Tuning the in-plane Young's modulus of MoSe2 (single layer) by share of Se replaced by S

The in-plane Young's modulus of MoSe2 (single layer) should reach 117 N/m within 1 N/m. The share of Se replaced by S is varied to find the point. Method: PBE, program: the unnamed code. The choice is limited to 0, 16.7, 66.7, 83.3 and 100 %. Runs at other settings are not possible.

The first run is at 16.7 %. It gives 107 N/m. This is too low. One run does not show which way to go, so a second run is made at 0 %. It gives 104 N/m. By a straight line through the last two results, the target lies near 72 %. 66.7 % is the closest setting available. It yields 116 N/m. The target was 117 N/m. This result is within the tolerance. No further runs are needed.

The table below gives every run described above, in order.

```
share replaced (%)	in-plane Young's modulus (N/m)
16.7	107
0	104
66.7	116
```